The target is a volume per atom of 12.42 Å³ for Zr4WC5 (R-3m), within 0.03 Å³. The setting to vary is biaxial strain in the (0001) plane. Each run uses PBEsol in VASP 6.6.1. The settings at which a calculation may be performed are restricted to -1, 0, +1 and +2 %.

The first result is 12.31 Å³. It comes from the run at +1 %. So far the result was too low. It is known that stretching a crystal usually gives it more volume. That pointed to +2 % as the next setting. The run gave 12.48 Å³. Between +1 % and +2 % there is no other setting. The target, 12.42 Å³, falls between their results. Neither is close enough. The best result is 12.48 Å³, from +2 %. Interpolating linearly gives an estimate of about +1.6 %.